Setting the mean nearest-neighbour distance of InClO (single layer) by biaxial strain in its plane

The goal is the biaxial strain in its plane at which InClO (single layer) has a mean nearest-neighbour distance of 2.2968 Å, to within 0.0020 Å. Each run uses PBE in GPAW. The available settings are -1.2, 0, +1.2 and +2.4 %. No others can be computed.

The first setting tried is −1.2 %. It yields 2.2808 Å.
So far the result is too low. We know that stretching a crystal usually moves its atoms apart. That points to +1.2 %, which gives 2.3113 Å.
A straight line through the last two results points to +0.1 %. The nearest setting we can use is 0 %. It gives 2.2959 Å.
Close enough to the target of 2.2968 Å. The search ends after three runs.